Searching crystals of two elements for a given density

Take 10 crystals of two elements. We're looking for a density of 5.4 g/cm³, to within 0.4 g/cm³. We compute one candidate at a time, with r2SCAN in VASP 6.6.1.

The table lists the mean atomic mass for each candidate. We have those numbers already.

\begin{tabular}{lr}
\hline
candidate & mean atomic mass (u) \\
\hline
NiPd (CsCl type) & 82.56 \\
Na3As (P6\_3/mmc) & 35.97 \\
NaGa4 (I4/mmm) & 60.38 \\
ZrTi2 (P-6m2) & 62.32 \\
AlW7 (Cmmm) & 164.23 \\
K3Sb (P6\_3/mmc) & 59.76 \\
InC (P6\_3/mmc) & 63.42 \\
Bi2O3 (Pccn) & 93.19 \\
GaSi (wurtzite) & 48.90 \\
PtRu11 (Pmm2) & 108.90 \\
\hline
\end{tabular}

For crystals of two elements, a higher mean atomic mass mostly goes with a higher density. That is what earlier results show. So it guides our choice. Start with Na3As. It comes out at 2.4 g/cm³. The value is too low, so we move to a higher mean atomic mass. We take K3Sb (59.76 u) and get 2.3 g/cm³. With K3Sb we drifted away from the target. So there's more to it than the mean atomic mass. Let's continue. We fall short of the target, so the next candidate is NiPd, with a higher mean atomic mass of 82.56 u. Its result is 10.6 g/cm³. Draw a straight line through the last two results. Target at a mean atomic mass of about 68.28 u. So we take InC, whose mean atomic mass is 63.42 u. That gives 6.5 g/cm³. From the last two points, a straight line gives a mean atomic mass of roughly 58.28 u. NaGa4 is closest among the rest, at 60.38 u. We get 5.1 g/cm³. That matches 5.4 g/cm³. This is the one. It took five runs.